## Locating the target ionisation energy in a screen of films that contain silicon

Using PBEsol in GPAW 26.7.0, we calculate the ionisation energy of 16 films that contain silicon one by one until one reaches 2.865 eV within 0.100 eV.

The table lists the mean nearest-neighbour distance of each candidate as obtained in earlier calculations.

```
candidate         crystal structure                               film  mean nearest-neighbour distance (Å)
SrCaSi(010)                    Pnma                              9.8 Å                                 2.98
TiSiN2O(010)                     Cc                             11.6 Å                                 1.70
TaSiC2(11-20)                   R3m                              6.4 Å                                 1.89
SiGeO4(010)                    Cmmm                              9.2 Å                                 1.81
Si2GeSnC2(11-20)               P3m1                              5.2 Å                                 1.96
Si2Ge3C(010)                     Cm                              3.6 Å                                 2.01
SnGeSiC(11-20)                  R3m                              3.7 Å                                 2.01
Ti2SiO3(11-20)                    –             8 Å, Si at the surface                                 1.99
Si2CN4(100)                    Aea2                             11.0 Å                                 1.49
HfSiC2(11-20)                   R3m                              9.9 Å                                 1.93
SiO2(010)                        Cc                             13.1 Å                                 1.60
Si3GeC2(110)                 C222_1                              4.5 Å                                 1.91
Si2Ge2Cl(010)                     –  13 Å, H-capped, Cl at the surface                                 2.27
Si3Ge2C(100)                   Imm2                              3.6 Å                                 1.99
SiGeP2(010)                      Cm                              3.5 Å                                 2.23
NaSi2(001)                   P4_132                              6.4 Å                                 2.55
```

The choice is guided by earlier results for films that contain silicon: there, a larger mean nearest-neighbour distance mostly means a lower ionisation energy.

We start with NaSi2(001). Its ionisation energy comes out as 4.145 eV. The result is above the target, so the next candidate has a larger mean nearest-neighbour distance. SrCaSi(010), at 2.98 Å, gives 2.904 eV. That matches the target of 2.865 eV, so this crystal is the one sought. The search ends after two runs.